Among 10 crystals of space group R3, one with a band gap of 0.8 eV within 0.1 eV is sought. Candidates are calculated one after the other with G0W0@PBE using VASP 6.6.1. Prior to these calculations, the crystal structures were relaxed with PBEsol. Values of the mean atomic mass, available beforehand for every candidate, are collected in the table below.

```
candidate   mean atomic mass (u)
Al2S3                      30.03
TiZn2SnO6                  39.33
Li2ZrMoO6                  29.70
MgCdGeSnO6                 42.40
Al2Se3                     58.18
Na2TaNbO6                  41.58
Os4Si3Ge                  114.73
Al2Te3                     87.35
YGa2InO6                   43.92
NaLiTa2O6                  48.78
```

Earlier results for crystals of space group R3 show that those with a higher mean atomic mass mostly have a smaller band gap. This tendency guides the choice of candidates here.

As the first candidate, Li2ZrMoO6 is calculated, yielding a band gap of 4.9 eV. Since the result exceeds the target, the next candidate is chosen with a higher mean atomic mass. This is Os4Si3Ge, with a mean atomic mass of 114.73 u, and its calculation yields 0.8 eV. With this result, the crystal sought has been found, the target of 0.8 eV having been met after two runs.